For SnC (wurtzite), the task is to tune the biaxial strain in the (0001) plane until the density is 6.702 g/cm³ to within 0.010 g/cm³. The calculations were done with PBEsol in ABINIT. Keep in mind that runs are only possible at -0.75, 0, +0.75 and +1.5 %, so the answer has to be one of those settings.

The first run, at 0 %, gives 6.784 g/cm³. The current value is too high, and stretching a crystal usually lowers its density. That makes +1.5 % the sensible next step. It gave 6.620 g/cm³.

A straight-line fit to the last two runs points to about +0.75 %. The nearest setting is +0.75 %, with a result of 6.701 g/cm³. +0.75 % does it, with 6.701 g/cm³. The target of 6.702 g/cm³ was reached in three runs.